The task is to find a density of states near the Fermi level of 0.79 states/eV per atom, within 0.06 states/eV per atom, among 15 films that contain palladium. Candidates are calculated one at a time using PBE in CP2K.

The table lists the mean nearest-neighbour distance for each candidate, taken from earlier calculations.

```
candidate        crystal structure                    film  mean nearest-neighbour distance (Å)
PdPtSi(100)                  I-4m2                  10.1 Å                                 2.45
Pd2SiGe(001)                  P2_1                  10.7 Å                                 2.46
Ti2PdSi2Ge(010)                  –  9 Å, Pd at the surface                                 2.58
PdRu(10-10)                      –  9 Å, Ru at the surface                                 2.66
Cu2Pd5(100)                   C2/m                  16.4 Å                                 2.65
PdPtGe2(100)                Pmn2_1                   9.1 Å                                 2.50
AuPdPt3(100)                     –  8 Å, Au at the surface                                 2.71
Pd2Ir(010)                    Cmmm                   5.8 Å                                 2.72
NiPdSiGe(110)                 Pmm2                   9.3 Å                                 2.43
Pd3Sn2Bi(100)                    –  9 Å, Bi at the surface                                 2.74
AlNiPdBi(100)               Pmn2_1                  12.5 Å                                 2.55
PdIr(110)                   P4/mmm                   3.9 Å                                 2.59
NiPd2IrGe2(010)             P2_1/m                   3.8 Å                                 2.48
LaPdRuSn2(100)               I-4m2                   4.5 Å                                 2.65
NiPdGe(001)                 P4/nmm                  12.4 Å                                 2.46
```

Candidates are chosen using a trend seen in earlier results for films that contain palladium. Those with a larger mean nearest-neighbour distance mostly show a higher density of states near the Fermi level.

The first candidate is AlNiPdBi(100), and its density of states near the Fermi level comes out as 0.49 states/eV per atom. This is too low, so the next candidate has a larger mean nearest-neighbour distance: PdIr(110), with 2.59 Å. It gives 1.85 states/eV per atom. Linear estimate from the last two results: a mean nearest-neighbour distance of about 2.56 Å. The nearest remaining candidate, Ti2PdSi2Ge(010) at 2.58 Å, gives 0.74 states/eV per atom. This is within the tolerance, so this crystal is the one sought.